## Setting the transverse strain of AgAu (P4/mmm) by adjusting the strain along [100] under uniaxial stress

Aim: find the strain along [100] under uniaxial stress at which AgAu (P4/mmm) has a transverse strain of -1.2 %, within 0.1 %, using PBE in VASP. The only available settings are -3, -1.5, +1.5 and +3 %.

Starting at -1.5 % gives 0.6 %.

The current result is too high. This points to +1.5 %, because a crystal that is stretched in one direction usually shrinks across it, and the run at +1.5 % gives -0.6 %.

A straight line through the last two runs reaches the target at about +3.0 %. The nearest available setting, +3 %, gives -1.2 %.

This is within tolerance of the target, so the search ends.

The table lists every run from this page in the order it was made.

```
strain (%)  transverse strain (%)
-1.5                          0.6
1.5                          -0.6
3                            -1.2
```